### Memo: which of the crystals that contain germanium meets the wanted minimum direct gap

Goal: among 12 crystals that contain germanium, find one with a minimum direct gap of 0.359 eV within 0.050 eV. The minimum direct gap is computed with PBE in FLEUR MaX-R8.1 for one candidate after another. Before these calculations, all structures had been relaxed with rVV10.

Known values of the mean atomic mass for all candidates:

| candidate | mean atomic mass (u) |
|---|---|
| GeBi2Sb2Se7 (P3m1) | 107.24 |
| GeBi2Te4 (R-3m) | 143.00 |
| GeTe (wurtzite) | 100.11 |
| GeTe (rock salt) | 100.11 |
| MgGe2SnO4 (P4mm) | 44.03 |
| GeS (Pnma) | 52.34 |
| GeSb2S4 (R3m) | 63.48 |
| Ge2SeS (Pmn2_1) | 64.07 |
| Sc2Ge2Te5 (P-3m1) | 97.02 |
| GeSnTe2 (Pmn2_1) | 111.63 |
| GeSb4Te7 (P-3m1) | 121.07 |
| Y2Ge2Te5 (P-3m1) | 106.79 |

Earlier results for crystals that contain germanium show that those with a higher mean atomic mass mostly have a smaller minimum direct gap. This relation guides the choice among the candidates. For Sc2Ge2Te5, the first candidate, I get 0.836 eV. Above the target, so next comes GeSb4Te7, whose mean atomic mass is higher at 121.07 u. It gives 0.156 eV. From the last two runs, a straight line reaches the target at a mean atomic mass of about 113.89 u. I took GeSnTe2 (111.63 u), the nearest one left, and got 0.388 eV. This is the crystal I was looking for, so the search ends here.